Question: at which share of Ba replaced by Pb does the mean nearest-neighbour distance of Ba3PdO4 (I4/mmm) reach 2.2738 Å, within 0.0030 Å? Calculations with PBEsol in GPAW are used to answer it. Only the settings 0, 33.3, 66.7 and 100 % are accessible to the calculations.

The first run, at 0 %, gives 2.2939 Å.

The first run used the outermost setting and gave a value that is too high. Only settings on one side remain, so the next run uses 33.3 %. It gives 2.2746 Å. This meets the target of 2.2738 Å within the tolerance, and the search is complete after two runs.